Question: at which biaxial strain in the (010) plane does the band gap of Si3GeO8 (C2/m) reach 5.814 eV, within 0.020 eV? Calculations with HSE06@PBE in GPAW 26.7.0 are used to answer it. Before these calculations, all structures had been relaxed with r2SCAN. The available settings are restricted to -1, 0, +1 and +2 %.

A first calculation at 0 % gives 6.058 eV. The value is too high. With a single run the direction is unknown, so a second run follows at -1 %, giving 6.193 eV. A straight line through the two latest results gives about +1.8 %. The nearest setting that can be used is +2 %. It gives 5.816 eV. This is within the tolerance of the target, and the search stops after three runs.